The aim is to find which of 11 crystals of two elements has a phonon-limited resistivity at 300 K of 11.1 μΩ cm, to within 1.0 μΩ cm. The phonon-limited resistivity at 300 K is calculated with PBEsol in the unnamed plane-wave code, one candidate at a time. The following table lists the Drude plasma energy of the candidates, drawn from calculations carried out earlier.

| candidate | structure | Drude plasma energy (eV) |
|---|---|---|
| Mg2Cd | antifluorite | 7.17 |
| LuIn3 | Cu3Au type | 6.65 |
| TiIr3 | I4/mmm | 5.12 |
| Ag2Pt | CdI2 type | 7.03 |
| AgPd | Pmmn | 5.24 |
| LaCu5 | P6/mmm | 4.94 |
| NbMo3 | Immm | 7.71 |
| Ti3C2 | P-3m1 | 3.11 |
| Li3In2 | R-3m | 5.43 |
| NbP | Cmcm | 4.56 |
| Cu5Ag | P4/mmm | 8.48 |

In earlier results for crystals of two elements, a lower phonon-limited resistivity at 300 K was mostly found where the Drude plasma energy was higher. This relation, limited to crystals of two elements, is used to select candidates.

The first candidate is LaCu5, with a phonon-limited resistivity at 300 K of 22.5 μΩ cm. The result is above the target, which points to a crystal with a higher Drude plasma energy. LuIn3, whose Drude plasma energy is 6.65 eV, gives 11.9 μΩ cm. The crystal sought has therefore been found, after two runs.